Our question: at what share of Mo replaced by W does the density of states near the Fermi level of Mo (bcc) reach 0.58 states/eV per atom, within 0.01 states/eV per atom? We answer it with PBE calculations in FLEUR. All structures had already been relaxed with PBEsol. The calculations here used those structures. The answer must come from the settings we can actually run. Those are 0, 25, 50, 75 and 100 %, and only those.

Run one, at 75 %, gives 0.51 states/eV per atom. We are too low, and one point says nothing about the slope. Next we run at 100 %, and get 0.48 states/eV per atom. From a straight line through the last two results, we expect the target near 17 %. The nearest setting on offer is 25 %. There we get 0.58 states/eV per atom. This is close enough to the target of 0.58 states/eV per atom. We stop here.